On the strain along [110] under uniaxial stress required for a given volume per atom in TaAl3 (I4/mmm)

Using UPET and PET-OMat-S, a series of runs was performed on TaAl3 (I4/mmm) to locate the strain along [110] under uniaxial stress at which its volume per atom equals 16.154 Å³ within 0.020 Å³. Calculations are available only at -2, -1, 0, +1 and +2 %.

The value obtained at 0 %, the starting point, is 15.998 Å³. So far the value is too low. It is known that stretching a crystal usually gives it more volume. The search therefore continues with +2 %, and the result is 16.210 Å³. The results at 0 % and +2 % lie on either side of the target. A calculation at the intermediate setting +1 % yields 16.104 Å³. The target of 16.154 Å³ lies between the results for +1 % and +2 %, which are neighbouring settings, but neither result falls within the tolerance. The closer of the two is +1 %, with 16.104 Å³. Linear interpolation between the two results places the target at about +1.5 %.